Screening crystals that contain gallium by effective electron mass

An effective electron mass of 2.5 mₑ, within 0.1 mₑ, is wanted from one of 9 crystals that contain gallium. Calculations with PBEsol in Quantum ESPRESSO test the candidates one after another. The table below shows the band gap of each candidate, as found in earlier calculations.

```json
[
  {"candidate": "YAlGaN3", "structure": "P1", "band gap (eV)": 2.30},
  {"candidate": "Ga2In2AsP3", "structure": "Amm2", "band gap (eV)": 0.55},
  {"candidate": "YZnGaO4", "structure": "R3m", "band gap (eV)": 2.33},
  {"candidate": "Sc3GaIn2N6", "structure": "P2/m", "band gap (eV)": 1.32},
  {"candidate": "Y2Ga3N5", "structure": "I4/mmm", "band gap (eV)": 0.40},
  {"candidate": "Y2GaInO6", "structure": "P-6m2", "band gap (eV)": 2.30},
  {"candidate": "Ga3P2N", "structure": "Cmc2_1", "band gap (eV)": 1.52},
  {"candidate": "ScGaN2O8", "structure": "P-4", "band gap (eV)": 3.85},
  {"candidate": "Li3AlGa2SO5", "structure": "P1", "band gap (eV)": 3.09}
]
```

A guide for crystals that contain gallium: when the band gap is larger, the effective electron mass is mostly larger. Earlier results show this. The first calculation, for Sc3GaIn2N6, gives an effective electron mass of 0.5 mₑ. That is too low. So we take a crystal with a larger band gap: ScGaN2O8, at 3.85 eV. It gives 2.5 mₑ. This is the crystal we looked for.